The degree of spin polarisation near the Fermi level was to come to 46.6 %, within 4.0 %, for one of 9 crystals of space group R3. The candidates were calculated singly with PBEsol in the unnamed plane-wave code.

Each candidate's mean atomic mass, known beforehand, is given in the table below.

```
candidate   mean atomic mass (u)
CrCo3Si4                   42.64
CrFe3Si4                   41.48
Co3RuSi3Ge                 54.34
ScAl2RuO6                  29.60
CrIr3Si4                   92.62
TiAl3O6                    22.48
AlFe2BiO6                  44.36
CrRu3Si4                   58.44
TiCr3O6                    29.98
```

Earlier results for crystals of space group R3 showed that those with a higher mean atomic mass mostly had a lower degree of spin polarisation near the Fermi level. This guided the choice of candidates.

The first candidate was TiAl3O6, with a degree of spin polarisation near the Fermi level of 100.0 %. Too high, so the search moved to a higher mean atomic mass, choosing AlFe2BiO6 at 44.36 u. It gave 99.8 %. The result was too high. Next came CrRu3Si4, with a higher mean atomic mass of 58.44 u, which gave 14.0 %. Drawing a straight line through the last two results gave a mean atomic mass of about 53.09 u. Co3RuSi3Ge, at 54.34 u, was closest among those left and gave 40.9 %. The search ended without a match. From the results so far and the rule that guided the search, the wanted crystal was expected to have a mean atomic mass between 44.36 u and 54.34 u, but none of the untried candidates fell in that range. The closest result was that of Co3RuSi3Ge, at 40.9 %.